To find the thickness of a film with (11-20) faces that brings the electron affinity of Mg2SeS (R3m) to 2.93 eV (within 0.01 eV), I ran a series of HSE06@PBE calculations with GPAW. Before these calculations, the structures had been relaxed with a different method, LDA. The choice is limited to 6.1, 10.1, 14.2 and 18.2 Å, so any answer has to be one of those.

The first run, at 10.1 Å, gives 2.89 eV. This falls short of the target. To find out which way to move, the next run is at 18.2 Å, and it comes out at 2.95 eV. Since 10.1 Å and 18.2 Å bracket the target, I tried 14.2 Å, which lies between them. That gives 2.93 eV. The result is within the tolerance around the target, which ends the search after three runs.